The task is to find a density of 8.0 g/cm³, within 0.1 g/cm³, among 13 crystals of space group P4/nmm. Candidates are calculated one at a time using rVV10 in VASP 6.6.1.

The known mean atomic mass of all candidates is listed in the following table.

| candidate | mean atomic mass (u) |
|---|---|
| CuO | 39.77 |
| Pb2SeS | 131.36 |
| Cu2Sb | 82.95 |
| ZnO | 40.69 |
| FeTe | 91.72 |
| Mn2Sb | 77.21 |
| Fe2Sb | 77.82 |
| TiAg | 77.87 |
| HfAg | 143.18 |
| CdO | 64.20 |
| ZrIn | 103.02 |
| PbO | 111.60 |
| ZnSnO2 | 54.02 |

For crystals of space group P4/nmm, earlier results link a higher mean atomic mass to a higher density in most cases. Candidates are picked with this in mind.

Starting with CuO, we obtain 5.4 g/cm³. Since the value is below the target, we turn to Cu2Sb, with a higher mean atomic mass of 82.95 u. It returns 8.0 g/cm³. This is within the tolerance, so this crystal is the one sought.